The search concerned 10 crystals of three elements. A volume per atom of 11.42 Å³, with a tolerance of 0.60 Å³, was to be found, and the candidates were calculated one at a time at the PBE+U level with VASP.

The mean atomic mass, already known for each candidate, is listed in the following table.

| candidate | structure | mean atomic mass (u) |
|---|---|---|
| CrWO4 | Cmmm | 50 |
| Cr2Cd2O5 | Ima2 | 45 |
| Gd2InAg2 | P4/mbm | 129 |
| Gd2Pd2Pb | P4/mbm | 147 |
| Cr4Bi2O9 | Pbam | 51 |
| Ni6WO12 | R-3 | 38 |
| MgMn3O7 | R-3 | 27 |
| CsV3O8 | P2_1/m | 34 |
| Na10EuSn12 | I-43m | 79 |
| Ni4Bi2O9 | P2_1 | 53 |

Since, for crystals of three elements, a higher mean atomic mass has mostly been accompanied by a larger volume per atom in earlier results, candidates are chosen with this in view.

The search was started with Gd2Pd2Pb. Its volume per atom was found to be 23.53 Å³. The value exceeds the target. Accordingly, Na10EuSn12, whose mean atomic mass is lower at 79 u, was calculated next and yielded 31.61 Å³. The result for Na10EuSn12 moved away from the target, contrary to the rule of thumb. The mean atomic mass is therefore not the only factor, and the search was continued. Since the last result was too high, a candidate with a lower mean atomic mass was taken. For MgMn3O7 (27 u), 11.36 Å³ was obtained. This crystal is therefore the one that was sought, and the search is ended.